## LiGeBO4 (I-4): the biaxial strain in the (001) plane that gives a chosen strain normal to the plane

At which biaxial strain in the (001) plane does the strain normal to the plane of LiGeBO4 (I-4) come to −2.3 %? The tolerance is 0.2 %. Runs are done with SevenNet-0 in SevenNet. The choice is limited to -2.4, -1.2, +1.2 and +2.4 %. Runs at other settings are not possible.

At −1.2 %, the first calculation gives 1.2 %. The result is too high. From physics, a crystal that is stretched in a plane usually gets thinner across it. That points to +2.4 % as the next setting. +2.4 % gives −2.3 %. This is within the tolerance. The search ends here.